The search covers 9 crystals of space group R3. Target: an effective hole mass of 1.94 mₑ, within 0.05 mₑ. Each candidate is calculated in turn, with PBEsol in VASP. The band gap of every candidate is known from earlier calculations. It is listed below.

| candidate | band gap (eV) |
|---|---|
| MgZn2O3 | 1.425 |
| K6NbPSe8 | 1.847 |
| MgTi2CdO6 | 3.041 |
| K6NbAsSe8 | 1.335 |
| AlGa5As6 | 0.573 |
| La5AlO9 | 3.874 |
| Li2TaVS6 | 0.358 |
| K6NbSbSe8 | 1.429 |
| MgCdGePbO6 | 0.574 |

For crystals of space group R3, band gap and effective hole mass tend to rise together. Earlier results show a larger band gap mostly paired with a larger effective hole mass. This steers the choice.

Candidate one is K6NbSbSe8. Result: 1.31 mₑ.

The result falls short of the target. So the search moves to a larger band gap, picking K6NbPSe8 (1.847 eV). The result is 1.20 mₑ.

K6NbPSe8 breaks the rule of thumb. Its result lies further from the target. So the band gap is not all that counts. Since the value is too low, we look for a larger band gap. MgTi2CdO6 has 3.041 eV, and its result is 1.93 mₑ.

This crystal fits the requirement. No further candidates are needed.